There are 13 crystals that contain lithium to choose from, and the one wanted has a Debye temperature of 395.94 K, to within 9.00 K. Its Debye temperature is found by calculations with PET-OMAD-S in UPET, done for one candidate after another. From previous calculations, the mean nearest-neighbour distance is known for all of the candidates. These values are collected in the table.

```
candidate   structure  mean nearest-neighbour distance (Å)
LiIn2Ru       Heusler                                2.784
LiTaO3            R-3                                1.957
LiAl2Pt       Heusler                                2.614
K4Li4Se3S        I4mm                                2.787
Li2CuSb      P6_3/mmc                                2.633
Li2MgBi        P4/mmm                                3.064
Li2CuAs      P6_3/mmc                                2.491
Li2CuP       P6_3/mmc                                2.420
RbLi3I4         Pm-3m                                3.239
LiCoSe2          R-3m                                2.458
K4Li4SeS3        I4mm                                2.741
Li7NbO6            R3                                1.919
LiCu3      Cu3Au type                                2.527
```

Among crystals that contain lithium, the Debye temperature has mostly been found to decrease as the mean nearest-neighbour distance becomes larger in earlier results, so this helped decide which candidate to try next.

The first candidate is Li2CuSb, and its Debye temperature comes out as 317.44 K. This is too low, so the next candidate has a smaller mean nearest-neighbour distance: Li2CuP, with 2.420 Å. It gives 514.01 K. A straight line through the two latest results points to a mean nearest-neighbour distance near 2.548 Å. The remaining candidate closest to this is LiCu3 (2.527 Å). The calculation yields 356.21 K. A linear estimate points to a mean nearest-neighbour distance of about 2.500 Å. Among the remaining crystals, Li2CuAs is closest (2.491 Å). For it, 400.81 K is found. The result is within the tolerance, which means this crystal is the answer, found after four runs.